The aim was to find the thickness of a film with (100) faces at which the density of states near the Fermi level of NbSiAs (P4/nmm) reached 0.783 states/eV per atom within 0.020 states/eV per atom. This was determined from PBE calculations in SIESTA 5.4.2. These calculations were performed on structures previously relaxed with PBEsol. The grid of settings comprised 5.2, 7, 8.7 and 10.4 Å only.

The initial setting was 10.4 Å, giving 0.410 states/eV per atom.

Since the result from the extreme setting used first was too low, all remaining candidates lay on one side of it. The run with 7 Å followed and yielded 0.578 states/eV per atom.

Since the previous step was in the correct direction but too small, a run at 5.2 Å, further along, was carried out. It yielded 0.781 states/eV per atom.

The value was within the tolerance, and the search was complete after three runs.